Which of 11 crystals that contain sulfur has an elastic constant C33 of 94 GPa, to within 2 GPa? To answer this, candidates are calculated one after another with PET-OMAD-S, using UPET. For each candidate, the volume per atom has been determined in earlier calculations. These values are as follows.

| candidate | structure | volume per atom (Å³) |
|---|---|---|
| GaInS2 | P4/mmm | 19.934 |
| Cd2TeS | R3m | 29.241 |
| Zn6Te2SeS3 | P3m1 | 22.569 |
| LuBS3 | R-3c | 20.569 |
| Ge2SeS3 | R-3m | 19.509 |
| Mg3ZnHg2S6 | P3m1 | 22.866 |
| NaLaS2 | R-3m | 24.998 |
| Hg2SeS | P-4m2 | 27.036 |
| ZnPb2Te2S | P-3m1 | 26.978 |
| Mg2TeS | R3m | 27.525 |
| Zn6Cd2SeS7 | P3m1 | 20.911 |

Within crystals that contain sulfur, earlier results suggest that the elastic constant C33 is mostly lower where the volume per atom is larger. The candidates are chosen with this in mind.

The search started from Mg2TeS, for which the calculated elastic constant C33 is 74 GPa.

Since the value falls short of the target, the next candidate was chosen with a smaller volume per atom. This is NaLaS2, at 24.998 Å³, and the result was 83 GPa.

The last two results, taken on a straight line, point to a volume per atom of approximately 21.909 Å³. This is best matched among the remaining crystals by Zn6Te2SeS3, with 22.569 Å³. The result was 125 GPa.

As the value is too high, the search moved to a larger volume per atom, taking Mg3ZnHg2S6 (22.866 Å³). The outcome was 94 GPa.

As this agrees with the target of 94 GPa, the crystal in question is the one sought, found after four runs.